## Finding a crystal with a target density among crystals of three elements

Which of 11 crystals of three elements has a density of 7.23 g/cm³, within 0.20 g/cm³? We answer this by calculating the density with r2SCAN in VASP, one candidate after the other. Each candidate's mean atomic mass is known in advance. The values are:

| candidate | mean atomic mass (u) |
|---|---|
| GeSnN2 (I-42d) | 54.84 |
| Zr5Hf5Pt6 (Amm2) | 157.44 |
| ZnSn4Te5 (I4/mmm) | 117.82 |
| GaBiO3 (cubic perovskite) | 65.34 |
| ScZn2Ge2 (I4/mmm) | 64.20 |
| HfNbO4 (P-4m2) | 55.90 |
| Cs2ZrCl6 (Fm-3m) | 63.30 |
| MgZn3O4 (Cmmm) | 35.56 |
| CdTiO3 (Pnma) | 41.65 |
| Hf3VN4 (Imm2) | 80.31 |
| Ta3VB4 (Cm) | 79.63 |

The search is guided by a trend seen in earlier results for crystals of three elements. Those with a higher mean atomic mass mostly also have a higher density.

The first candidate is HfNbO4, and its density comes out as 8.53 g/cm³.

Since the value is too high, we pick MgZn3O4, whose mean atomic mass is lower at 35.56 u. The calculation gives 6.11 g/cm³.

Drawing a straight line through the last two results, we expect the target near a mean atomic mass of 44.97 u. The closest remaining candidate is CdTiO3 at 41.65 u, which gives 6.25 g/cm³.

Since the value is too low, we pick GeSnN2, whose mean atomic mass is higher at 54.84 u. The calculation gives 6.30 g/cm³.

For a target of 7.23 g/cm³, the results so far and the search rule place the required mean atomic mass between 54.84 u and 55.90 u. None of the candidates not yet tried has a mean atomic mass in that window, so the search ends without a match after four runs. The best result was 6.30 g/cm³, found for GeSnN2.